Among 13 crystals that contain yttrium, the task is to find one with a shear modulus of 68.8 GPa, within 4.0 GPa. Candidates were run with PET-OMat-S in UPET, one by one. The formation energy of each candidate is known from earlier calculations and listed below.

```
candidate                 formation energy (eV/atom)
Y2Pd2SiTe (R3m)                               -0.971
LiYAlSi2 (Imm2)                               -0.347
YAlGaN3 (Cc)                                  -1.161
Y3Sc4N7 (C2/m)                                -1.842
YSc8AlGa2N12 (C2/m)                           -1.511
YTiS3 (cubic perovskite)                      -1.260
YSc2N3 (C2/c)                                 -1.857
Y3Sc2Al2N7 (R3m)                              -1.532
Y3ZnTlAs2P2 (Cmm2)                            -0.793
Y2TiGe2 (P4/mbm)                              -0.732
YNbPd (I4mm)                                  -0.198
YSc2N3 (I4/mmm)                               -1.848
Y2Sc3AlN6 (Pmmm)                              -1.621
```

Within crystals that contain yttrium, the formation energy and the shear modulus have mostly moved in opposite directions in earlier results: a higher formation energy, a lower shear modulus. That helps decide where to look. A first calculation for YSc8AlGa2N12 yields a shear modulus of 131.2 GPa. The result lies above the target. We therefore moved to a higher formation energy and tried Y3ZnTlAs2P2 (-0.793 eV/atom), which gives 6.8 GPa. The last two results, joined by a straight line, suggest a formation energy of about -1.151 eV/atom. The nearest candidate still available is YAlGaN3 at -1.161 eV/atom. It gives 69.2 GPa. This crystal is the one we were looking for, so the search stops here.